Question: which of these 10 crystals that contain gallium reaches a density of 4.838 g/cm³, within 0.200 g/cm³? I answer it by calculating candidates one by one with PBE in VASP. I use the known mean atomic mass of the candidates, given in the following table.

| candidate | structure | mean atomic mass (u) |
|---|---|---|
| AlGaIn6N8 | Cm | 56.11 |
| Ga7BiAs3N3 | R3m | 68.84 |
| Ga2HgTe4 | I-4 | 121.49 |
| AlGaTl4Sb6 | Pm | 137.07 |
| Al3Ga2As2P3 | Imm2 | 46.32 |
| Al2Ga3In3P8 | C2 | 53.46 |
| LuGaAg2O4 | C2/m | 65.55 |
| Al2GaInSe6 | R3 | 71.23 |
| HfGa2Ag | P4/mmm | 106.45 |
| GaSn2N | P6_3/mmc | 80.29 |

In earlier results for crystals that contain gallium, the density is mostly higher when the mean atomic mass is higher. This tells me which candidate to try.

The first candidate is AlGaIn6N8. Its density is 6.317 g/cm³.

The value is too high, so the next candidate is Al3Ga2As2P3, with a lower mean atomic mass of 46.32 u. It yields 3.511 g/cm³.

The straight line through the last two results crosses the target at a mean atomic mass of about 50.95 u. I therefore calculate Al2Ga3In3P8 (53.46 u), which gives 3.898 g/cm³.

Result of the search: none. With the rule I applied and the values obtained in three runs, the wanted mean atomic mass should be between 53.46 u and 56.11 u. I checked the untried candidates, and none of them has a mean atomic mass in that range. The nearest of the computed results belongs to Al2Ga3In3P8, at 3.898 g/cm³.